Setting the band gap of MgSiO3 (C2/m) by variation of biaxial strain in the (001) plane

The biaxial strain in the (001) plane giving a band gap of 4.115 eV ± 0.030 eV for MgSiO3 (C2/m) is sought. Runs are made with PBE in SIESTA. The crystal structures had been relaxed beforehand with PBEsol. No settings other than 0, +1.5, +3 and +4.5 % can be run.

At +1.5 %, 4.328 eV is obtained.

Result too high. A second setting, +4.5 %, is tested to fix the direction. It gives 3.912 eV.

A straight line through the last two runs reaches the target at about +3.0 %. The nearest available setting, +3 %, gives 4.113 eV.

The result lies within the tolerance of the target, so the search was ended after three runs.